Among 11 crystals that contain tin, a crystal is sought whose shear modulus is 18.6 GPa, within 2.0 GPa. Each candidate is calculated in turn with MACE-MPA-0, using MACE.

The table below lists the mean nearest-neighbour distance for each candidate, taken from earlier calculations.

```
candidate       structure  mean nearest-neighbour distance (Å)
Mg2GeSnN4              Pc                               1.9900
Mg2GeSnO6              Cm                               1.8863
Ca3SnSe4             Pmmm                               2.9831
Ni2AuSn              Amm2                               2.6664
LiPdSn2           Heusler                               2.9507
GeSn2N4                Pm                               1.9458
GeSnPb5C5              Cm                               2.3022
MgZnCd2Sn4O12          R3                               2.0895
Ba4ZrTiSn2O12      I4/mmm                               2.2295
CdSnO3                R32                               2.1327
YSn3           Cu3Au type                               3.3399
```

Within crystals that contain tin, earlier data show that crystals with a larger mean nearest-neighbour distance mostly have a lower shear modulus. This is used to direct the search.

The search begins with MgZnCd2Sn4O12. Its shear modulus is calculated as 45.9 GPa. Since the result is too high, Ni2AuSn is chosen next for its larger mean nearest-neighbour distance of 2.6664 Å. The result is 29.0 GPa. A linear estimate places the target at a mean nearest-neighbour distance of about 3.0214 Å. Among the remaining candidates, Ca3SnSe4 is nearest with 2.9831 Å, and its result is 27.8 GPa. This is too high, so a crystal with a larger mean nearest-neighbour distance is taken next: YSn3, whose mean nearest-neighbour distance is 3.3399 Å. It gives 18.1 GPa. This crystal fulfils the requirement. No further candidates are examined.